## The maximum zone-centre phonon frequency without LO shift of Pb2SeS (R-3m) as a function of biaxial strain in the (0001) plane

For Pb2SeS (R-3m), the maximum zone-centre phonon frequency without LO shift depends on the biaxial strain in the (0001) plane. We look for the setting that gives 173.8 cm⁻¹, within 0.7 cm⁻¹, using PBE in VASP 6.6.1. Runs can only be made at 0, +1.5, +3 and +4.5 %.

We start at 0 %. The result is 182.0 cm⁻¹. The first setting tried was the outermost one available. The value it produced was too high. Only one direction is left open. The next run uses +3 % and returns 173.3 cm⁻¹. That value is near enough to the target, so we stop after two runs. An interpolation between the runs puts the exact value of 173.8 cm⁻¹ at about +2.83 %.